Using PBE in VASP 6.6.1, we calculate the volume per atom of TiSnS4 (Imma) at several settings of the biaxial strain in the (100) plane, looking for the one that gives 22.99 Å³ within 0.04 Å³. Runs are available at -0.75, 0, +0.75 and +1.5 % and at no other settings.

We start at -0.75 % and get 22.19 Å³. Our current value is too low. Because stretching a crystal usually gives it more volume, the next run uses +0.75 %, and the result is 22.73 Å³. A straight line through the last two runs reaches the target at about +1.47 %. The nearest available setting is +1.5 %, which gives 23.01 Å³. We are now close enough to the target of 22.99 Å³, and the search is complete after three runs.